For BaCaHfTiO6 (I-4), the biaxial strain in the (001) plane giving a band gap of 3.22 eV within 0.02 eV is located with PW91 calculations in SIESTA. The crystal structures were relaxed with LDA before these calculations. Runs are restricted to -4.5, -3, -1.5 and 0 %, and no other settings can be used.

A first run is made at 0 %, giving 2.85 eV. With the end of the range already tried and found too low, the remaining settings all lay on one side. Of these, -3 % was chosen next. It gave 3.10 eV.

A straight line through the last two runs reaches the target at about -4.4 %. The nearest available setting is -4.5 %, which gives 3.21 eV. The target of 3.22 eV is thus met within the tolerance, and the search is concluded after three runs.